Using GPAW 26.7.0 with PBE, runs for Ba2TaFeO6 (P4/mmm) at different values of biaxial strain in the (001) plane are made until the density comes within 0.010 g/cm³ of 7.459 g/cm³. Of all possible settings, only -3, -2, -1 and 0 % can be used in a run.

The search starts at -1 %, which gives 7.336 g/cm³. Current result is too low, and stretching a crystal usually lowers its density. That points to -2 %, which comes out at 7.400 g/cm³. Drawing a straight line through the two latest results puts the target at about -2.9 %, so -3 % is used as the nearest available setting. Result: 7.461 g/cm³. This meets the tolerance. Search finished.